To find a crystal among 13 crystals that contain gallium with a minimum direct gap of 3.178 eV to within 0.100 eV, sequential PBE calculations were carried out in CP2K 2026.2.

The following table contains the mean atomic mass of all candidates, which was known in advance.

```json
[
  {"candidate": "LiGaO2", "structure": "Pna2_1", "mean atomic mass (u)": 27},
  {"candidate": "Al3Ga2Sb2As3", "structure": "Cm", "mean atomic mass (u)": 69},
  {"candidate": "Sc3GaO6", "structure": "R3", "mean atomic mass (u)": 30},
  {"candidate": "AlGaSbP", "structure": "Pm", "mean atomic mass (u)": 62},
  {"candidate": "YGa2InO6", "structure": "P-3m1", "mean atomic mass (u)": 44},
  {"candidate": "AlGaIn2N4", "structure": "Fmm2", "mean atomic mass (u)": 48},
  {"candidate": "AlGaIn2P4", "structure": "Fmm2", "mean atomic mass (u)": 56},
  {"candidate": "YGaInN3", "structure": "Imm2", "mean atomic mass (u)": 53},
  {"candidate": "Sr2VGaO6", "structure": "Fm-3m", "mean atomic mass (u)": 39},
  {"candidate": "Ga4GeO8", "structure": "C2/m", "mean atomic mass (u)": 37},
  {"candidate": "LuGa3O6", "structure": "Cm", "mean atomic mass (u)": 48},
  {"candidate": "Ga2InN3", "structure": "P6_3mc", "mean atomic mass (u)": 49},
  {"candidate": "LaLuGa2O6", "structure": "P4/mmm", "mean atomic mass (u)": 55}
]
```

The selection relied on a trend observed earlier for crystals that contain gallium: where the mean atomic mass was higher, the minimum direct gap was mostly smaller. The search started with Al3Ga2Sb2As3 and obtained 0.444 eV. To raise the result, we selected Sr2VGaO6, whose mean atomic mass of 39 u was lower, and obtained 1.478 eV. As the result was too low, LiGaO2 followed, with a lower mean atomic mass of 27 u. It gave 3.154 eV. This crystal was accordingly the one sought, and no further candidates were examined after three runs.